Using PBEsol in VASP, I look for the pressure at which the mean nearest-neighbour distance of NaN3 (R-3m) equals 1.4744 Å, within 0.0030 Å. Keep in mind that the calculations cover just 0, 3, 6 and 9 GPa. Values in between were not computed.

The first calculation is at 0 GPa. It gives 1.5125 Å. The value so far is too high. Since pressure usually brings the atoms closer together, I know which side to search on, and I try 3 GPa next. It gives 1.4889 Å. Drawing a straight line through the last two results, I expect the target near 4.8 GPa. I run the closest available setting, 6 GPa, and get 1.4732 Å. That is within the tolerance, which ends the search.

All runs from this section appear in the table below, in the same order as I made them.

| pressure (GPa) | mean nearest-neighbour distance (Å) |
|---|---|
| 0 | 1.5125 |
| 3 | 1.4889 |
| 6 | 1.4732 |